Which of 11 crystals of three elements has a maximum zone-centre phonon frequency without LO shift of 219.8 cm⁻¹, within 20.0 cm⁻¹? The maximum zone-centre phonon frequency without LO shift is calculated with PBEsol in SIESTA, one candidate at a time. The volume per atom of each candidate is known from earlier calculations and is listed in the following table.

```
candidate	structure	volume per atom (Å³)
MgCdAg2	Heusler	17.9
GeSnSe4	Cmmm	25.7
GaInSe2	P4/mmm	23.2
AlTlH4	I4/mcm	11.5
AlGa2Sb3	I-4m2	29.3
Ga2CS	P3m1	16.1
BaSrAl8	Cmmm	22.4
Lu3GaO6	Cm	13.2
ZnCdCl4	I-4	27.4
Sc2In3N5	R-3m	12.2
GaAuTe2	I4/mcm	23.2
```

The choice is guided by earlier results for crystals of three elements, in which the maximum zone-centre phonon frequency without LO shift is mostly lower where the volume per atom is larger.

Starting with BaSrAl8, the result is 372.2 cm⁻¹. Too high a value calls for a larger volume per atom, and GeSnSe4, with 25.7 Å³, is calculated next, yielding 206.0 cm⁻¹. The crystal looked for is thus identified, its result matching the target of 219.8 cm⁻¹.